Finding the pressure that gives BaS (rock salt) a chosen minimum direct gap

We want to know at which pressure the minimum direct gap of BaS (rock salt) reaches 1.77 eV, within 0.03 eV. We answer this with PBEsol+D3(BJ) calculations in GPAW. Runs are available at 0, 1.5, 3 and 6 GPa and at no other settings.

At 0 GPa, the starting point, the calculation yields 2.01 eV. With the first run at a limit of the range and its value too high, the remaining choices all lie on one side. The run at 1.5 GPa yields 1.92 eV. Drawing a straight line through the last two points puts the target near 4.0 GPa. We run the closest available setting, 3 GPa, and obtain 1.85 eV. From the last two results, a linear estimate places the target at roughly 4.7 GPa. The run at 6 GPa, the nearest available setting, yields 1.70 eV. The target of 1.77 eV is bracketed by the results of the adjacent settings 3 GPa and 6 GPa, and neither result lies within the tolerance. This ends the search without a match. The best available is 6 GPa, with 1.70 eV, while a straight line between the two results gives about 4.6 GPa as the setting that would reach the target.